Finding the strain along [0001] under uniaxial stress that gives ScAlInN3 (P3m1) a chosen volume per atom

We want to find the strain along [0001] under uniaxial stress at which ScAlInN3 (P3m1) has a volume per atom of 13.61 Å³, with a tolerance of 0.01 Å³. To do this, we run SevenNet-l3i5 calculations in SevenNet at several settings. Only a fixed set of settings is available for the runs, namely -2.4, -1.2, 0, +1.2 and +2.4 %.

A first run at 0 % returns 13.70 Å³. The result so far is too high. Since stretching a crystal usually gives it more volume, the next setting should lie on the side that corrects this, so we ran -1.2 %, which gave 13.64 Å³. Since the last step helped but did not reach the target, we take -2.4 %, further along, and get 13.59 Å³. We were not able to reach the target within the tolerance. It lies between the results for -2.4 % and -1.2 %, two neighbouring settings, and no setting exists between them. The best we can report is -2.4 %, with 13.59 Å³. A linear estimate places the target of 13.61 Å³ at about -1.9 %.

To see the runs side by side, the table below gives each of them in the order it was carried out.

```
strain (%)  volume per atom (Å³)
0                          13.70
-1.2                       13.64
-2.4                       13.59
```